**Finding the strain along [0001] under uniaxial stress that gives Ge6SnC (P3m1) a target volume per atom**

This section searches for the strain along [0001] under uniaxial stress at which Ge6SnC (P3m1) has a volume per atom of 22.160 Å³, within 0.020 Å³. The runs use GFN1-xTB in tblite 0.8.0. At present, the runs are limited to 0, +1, +2 and +3 %.

Starting at 0 % gives a value of 21.818 Å³. The value so far is too low. Since stretching a crystal usually gives it more volume, the next run uses +1 %, which gives 21.931 Å³. Following a straight line through the last two points, the target should be reached near +3.0 %. At +3 %, the closest available setting, the result is 22.160 Å³. With the target of 22.160 Å³ met within the tolerance, the search ends.